### Finding the biaxial strain in the (001) plane that gives Sc4InN5 (I4/m) a chosen density

Which biaxial strain in the (001) plane gives Sc4InN5 (I4/m) a density of 5.268 g/cm³, within 0.010 g/cm³? To find out, we calculate the density with r2SCAN in VASP at several settings. We can carry out runs at -1.5, -0.75, 0, +0.75 and +1.5 % and at no other settings.

The search opens with a run at 0 %, which gives 5.169 g/cm³.

So far the value is too low. Physics gives a clear hint here: stretching a crystal usually lowers its density. Following that hint, we move to -0.75 % and obtain 5.221 g/cm³.

A linear estimate from the last two runs puts the target near -1.43 %. The nearest setting we can use is -1.5 %, and it gives 5.273 g/cm³.

This is within the tolerance, and the search ends here after three runs.

All of these runs are gathered in the table that follows, listed in the order in which they were done.

```json
[
  {"strain (%)": 0, "density (g/cm³)": 5.169},
  {"strain (%)": -0.75, "density (g/cm³)": 5.221},
  {"strain (%)": -1.5, "density (g/cm³)": 5.273}
]
```